The task is to find, among 12 crystals that contain tantalum, a crystal with a longitudinal speed of sound of 6.3 km/s, within 0.1 km/s. Candidates are calculated one after another with PBE in SIESTA.

For each candidate, the volume per atom has already been calculated. These values are collected in the following table.

```
candidate   structure  volume per atom (Å³)
Na2TaNbO6      P4/mmm                 12.57
TiTaAl2          Pmmm                 16.53
TaIr3      Cu3Au type                 15.11
Ta2Mo           P-3m1                 17.38
TaSi             Cmmm                 15.87
TaC         rock salt                 11.26
HfTaC2         P4/mmm                 11.82
TaCoRhRu         Pmmm                 13.96
Ba2TaSnO6       Fm-3m                 15.57
NaLiTa2O4       P-3m1                 10.49
Ba2TaAlO6       Fm-3m                 13.00
TiTaRu2       Heusler                 15.40
```

In earlier results for crystals that contain tantalum, the volume per atom and the longitudinal speed of sound mostly move in opposite directions: a larger volume per atom goes with a lower longitudinal speed of sound. This is used to select the next candidate.

1. The first candidate is TaC, and its longitudinal speed of sound comes out as 6.6 km/s.
2. Too high. We move to a larger volume per atom and take Na2TaNbO6, whose volume per atom is 12.57 Å³. The result is 7.8 km/s.
3. For Na2TaNbO6, the value moved away from the target, contrary to the rule of thumb. Evidently the volume per atom does not decide the outcome alone, and the search goes on. Since the value lies above the target, TiTaAl2 follows, with its larger volume per atom of 16.53 Å³. It yields 5.7 km/s.
4. According to a straight line through the last two points, the target lies at a volume per atom of about 15.40 Å³. The remaining candidate closest to this is TiTaRu2 (15.40 Å³), giving 5.4 km/s.
5. The calculation for TiTaRu2 does not follow the rule of thumb, since it moved away from the target. The volume per atom alone is therefore not decisive, and the search continues. Since the value lies below the target, TaCoRhRu follows, with its smaller volume per atom of 13.96 Å³. It yields 5.8 km/s.
6. Since the value lies below the target, Ba2TaAlO6 follows, with its smaller volume per atom of 13.00 Å³. It yields 6.3 km/s.

The result falls within the tolerance, and the search among the crystals stops here after six runs.